Calculations with PBEsol in VASP were used to find at which share of Bi replaced by As the linear thermal expansion coefficient at 300 K of BaMg2Bi2 (P-3m1) came to 14.07 ×10⁻⁶/K, within 0.09 ×10⁻⁶/K. The calculations could be set up only at the following settings: 0, 25, 50, 75 and 100 %.

At 0 %, the first result was 14.39 ×10⁻⁶/K. Because the first run had already used an extreme setting and its value was too high, the search could only move in one direction. The next run used 50 %, which gave 13.82 ×10⁻⁶/K. A straight line through the last two runs reached the target at about 28 %. The nearest available setting was 25 %, which gave 14.28 ×10⁻⁶/K. The search ended without a match. Settings 25 % and 50 % are neighbours, and their results bracketed 14.07 ×10⁻⁶/K, yet both fell outside the tolerance. 25 % came closest at 14.28 ×10⁻⁶/K, and linear interpolation placed the target near 36 %.